Setting the lattice parameter c of AlB2N3 (P3m1) by adjusting the pressure

The aim of this search is to find the pressure at which the lattice parameter c of AlB2N3 (P3m1) reaches 16.0114 Å, within 0.0300 Å. The question is answered with rev-vdW-DF2 calculations in VASP 6.6.1. Only the settings 1, 2, 3 and 4 GPa are available for the runs.

The search begins at 3 GPa, where the result is 15.9448 Å. Pressure usually shortens the lattice parameters, as is known from physics. With the current value too low, this fixes the side on which the next setting lies, and 2 GPa was therefore run. Its result was 16.0984 Å. No available setting meets the target. The neighbouring settings 2 GPa and 3 GPa give results on either side of 16.0114 Å, but both lie outside the tolerance. Of the two, 3 GPa comes closer, with 15.9448 Å, and a linear interpolation between them places the target at about 2.6 GPa.